Which of 13 crystals of three elements has a band gap of 2.729 eV, give or take 0.200 eV? To answer this, we calculate the band gap of one candidate after another, using PBE in ABINIT 10.8.3. The table below lists the formation energy of every candidate, taken from earlier calculations.

```
candidate        formation energy (eV/atom)
Zr2GeO6 (C2)                          −2.64
HfMo2N3 (P-3m1)                       −0.68
Al3BN4 (P3m1)                         −1.11
Al2PN (P-4m2)                         −0.73
Mg3ZnO4 (Cm)                          −2.31
LaAlO3 (I4/mcm)                       −3.28
Al2GaP3 (I-4m2)                       −0.57
Sc2TiB6 (R-3m)                        −0.90
Zr2CoP (P2_1/m)                       −0.97
AlGa2P3 (C222)                        −0.50
BaLi2I4 (P-42m)                       −1.52
Ga4AsP3 (Amm2)                        −0.41
CaHI (P6_3/mmc)                       −1.09
```

For crystals of three elements, earlier results suggest that a higher formation energy mostly goes with a smaller band gap. This trend helps us decide which candidate to try next.

We begin the search with Al2PN, obtaining a band gap of 0.000 eV.

Because the value is below the target, we look for a lower formation energy and take Mg3ZnO4 (−2.31 eV/atom). Its result is 2.562 eV.

The search among the crystals is complete, since this one meets the target of 2.729 eV.